This search concerns WSeS (single layer) and its maximum zone-centre phonon frequency without LO shift. The target is 403 cm⁻¹, with a tolerance of 1 cm⁻¹. The setting to vary is the biaxial strain in its plane, and the runs use PBE in VASP 6.6.1. Runs can be carried out at -1, 0, +1 and +2 % and at no other settings.

A first calculation at 0 % yields 407 cm⁻¹. This is too high. With one run, the right direction is unknown. The second run uses +1 %. Its result is 403 cm⁻¹. The result falls inside the tolerance. The search is complete.